We seek, among 11 crystals of space group P2_1/c, a crystal with a shear modulus of 28 GPa to within 1 GPa. Each candidate is calculated in turn with rVV10, using the unnamed code. Earlier calculations provide the mean nearest-neighbour distance for every candidate, as collected below.

```json
[
  {"candidate": "TeH3C4", "mean nearest-neighbour distance (Å)": 1.2519},
  {"candidate": "TeH4CN2", "mean nearest-neighbour distance (Å)": 1.2014},
  {"candidate": "PbHCl2", "mean nearest-neighbour distance (Å)": 2.0124},
  {"candidate": "PdSeS", "mean nearest-neighbour distance (Å)": 2.3237},
  {"candidate": "ZnPb2H6", "mean nearest-neighbour distance (Å)": 1.8448},
  {"candidate": "H4C5", "mean nearest-neighbour distance (Å)": 1.1272},
  {"candidate": "As2TeH4C", "mean nearest-neighbour distance (Å)": 1.6229},
  {"candidate": "Ge2SeS", "mean nearest-neighbour distance (Å)": 2.5210},
  {"candidate": "C5Br4", "mean nearest-neighbour distance (Å)": 1.6262},
  {"candidate": "ZrSe2", "mean nearest-neighbour distance (Å)": 2.6961},
  {"candidate": "H2SeC4N", "mean nearest-neighbour distance (Å)": 1.2920}
]
```

In earlier results for crystals of space group P2_1/c, the mean nearest-neighbour distance and the shear modulus have mostly risen together, so that a larger mean nearest-neighbour distance points to a higher shear modulus. This serves as a guide for the search. For the first candidate, As2TeH4C, the shear modulus is found to be 3 GPa. Being too low, this points towards a larger mean nearest-neighbour distance. The candidate Ge2SeS, with a mean nearest-neighbour distance of 2.5210 Å, gives 16 GPa. The value is below the target, and the next candidate is therefore ZrSe2, whose mean nearest-neighbour distance of 2.6961 Å is larger. Its result is 28 GPa. The value lies within the tolerance, so this is the crystal the search was meant to find.